## Change in volume per atom of Ba2ZrTiO6 (P4/mmm) as a function of pressure

Calculations with PET-OMat-S in UPET were used to find the pressure giving Ba2ZrTiO6 (P4/mmm) a change in volume per atom of −3.48 %, within 0.20 %. The set of settings was fixed in advance at 2, 4, 6 and 8 GPa, so runs could be made at these values only.

The run at 8 GPa came first and gave −4.61 %.

With the first run already at the end of the available settings and its result too low, only one side was left to search. The run at 4 GPa followed and gave −2.45 %.

A straight line through the last two runs reached the target at about 5.9 GPa. The nearest setting available, 6 GPa, gave −3.56 %.

The result fell within the tolerance, and no further runs were needed.

The following table lists the runs in the order they were made.

```
pressure (GPa)  change in volume (%)
8                              −4.61
4                              −2.45
6                              −3.56
```